We look for the biaxial strain in the (0001) plane at which NbV2N3 (P-6) has a mean nearest-neighbour distance of 1.942 Å (to within 0.001 Å), using LDA in GPAW 26.7.0. Runs can be performed at 0, +0.75, +1.5 and +2.25 %, but not at any intermediate setting.

A first run at 0 % gives 1.933 Å. So far the value is too low. We know that stretching a crystal usually moves its atoms apart, so the search continues with +0.75 % and obtains 1.942 Å. This matches the target of 1.942 Å within the tolerance, so the search ends.